### Finding the pressure that gives NbC (rock salt) its wanted lattice parameter a

This search asks at which pressure NbC (rock salt) reaches a lattice parameter a of 4.471 Å, within 0.002 Å. MACE with MACE-MPA-0 supplies the values. The available runs use 0, 2.5, 5, 7.5 and 10 GPa, and nothing lies in between.

At 0 GPa, the first calculation yields 4.502 Å. At this point the value is too high. The next run uses 2.5 GPa, because pressure usually shortens the lattice parameters, and it gives 4.491 Å. The last two runs, joined by a straight line, point to about 7.0 GPa. At 7.5 GPa, the nearest available setting, we find 4.471 Å. That is close enough to the target of 4.471 Å, and the search ends here.